This search looks for the biaxial strain in the (0001) plane that brings the Fermi velocity of ZnInNiSb (P3m1) to 7.58 ×10⁵ m/s (tolerance 0.01 ×10⁵ m/s). Calculations use PBE in VASP 6.6.1. The available settings are limited to 0, +0.5, +1 and +1.5 %, and the answer must be sought among these.

Starting point +1 %, result 7.63 ×10⁵ m/s. That is too high, and one run doesn't show which way to go, so we tried 0 % next. It gives 7.70 ×10⁵ m/s. Going by a linear estimate, about +1.71 %. The nearest setting is +1.5 %, giving 7.58 ×10⁵ m/s. This falls within the tolerance of the target, and the search ends after three runs.